In this exercise we search among 13 crystals that contain nitrogen for one whose shear modulus is 144.9 GPa within 4.0 GPa. Each candidate is calculated in turn with PBE in VASP 6.6.1.

From earlier calculations we have the formation energy for each candidate. These values are shown below.

| candidate | structure | formation energy (eV/atom) |
|---|---|---|
| Ga2PN | Pmc2_1 | -0.28 |
| Hf3TiN4 | Pm-3m | -1.74 |
| SiSnN2O | Cc | -0.90 |
| La2PN | P4/mmm | -1.19 |
| Zr2HfN3 | I4/mmm | -1.76 |
| ZrIn3N4 | Pm-3m | -0.07 |
| Zn3Si2GeN6 | P31m | -0.31 |
| ScAlGaN3 | Imm2 | -0.97 |
| Nb3MoN4 | Pm-3m | -0.77 |
| Ni2CN | P4/mmm | 0.84 |
| AlGa2B3P3N3 | P31m | -0.52 |
| Si3N4 | Fd-3m | -0.95 |
| Sc2AlN3 | Immm | -1.58 |

Earlier results for crystals that contain nitrogen show that formation energy and shear modulus mostly move in opposite directions, so that a higher formation energy tends to go with a smaller value of shear modulus. We use this to guide the choice among the candidates.

The first candidate is Zn3Si2GeN6, and its shear modulus comes out as 85.3 GPa. We are below the target and therefore move to a lower formation energy. For ScAlGaN3, at -0.97 eV/atom, we find 121.4 GPa. Joining the last two results by a straight line, we expect the target near a formation energy of -1.40 eV/atom. The closest remaining candidate is Sc2AlN3, at -1.58 eV/atom, which yields 147.5 GPa. The result meets the condition, so this is the crystal sought, found after three runs.